Locating a target volume per atom for Si3Ge3N8 (R3) by scanning the strain along [0001] under uniaxial stress

This work finds, by HSE06 calculations with VASP, the strain along [0001] under uniaxial stress for which the volume per atom of Si3Ge3N8 (R3) equals 10.21 Å³ to within 0.02 Å³. The accessible settings are limited to -3, -1.5, 0, +1.5 and +3 %.

The first run, at +1.5 %, gives 10.41 Å³. Physical reasoning sets the next step: stretching a crystal usually gives it more volume. As the value is too high, the search continues at 0 % and obtains 10.32 Å³.

A straight line through the last two runs reaches the target near -1.8 %. The nearest available setting, -1.5 %, gives 10.22 Å³. Since this matches the target of 10.21 Å³ within the tolerance, no further runs are needed.